**Share of Ga replaced by Al as a control parameter for the lattice parameter c of GaS (R-3m)**

The lattice parameter c of GaS (R-3m) was calculated with VASP at the HSE06+D3 level for several values of the share of Ga replaced by Al, until a value of 23.789 Å was reached within 0.004 Å. The search is limited to the values 0, 7.14, 12.5 and 25 %, at which calculations can be performed.

The first calculation, performed at 7.14 %, yielded 23.730 Å. The first result is below the target, so a second point at 0 % was calculated to find the direction of change. A value of 23.723 Å was obtained. A step in the opposite direction, to 12.5 %, was taken because the previous one had increased the deviation. This gave 23.789 Å. The search was completed after three runs, the setting 12.5 % giving 23.789 Å, which satisfies the target.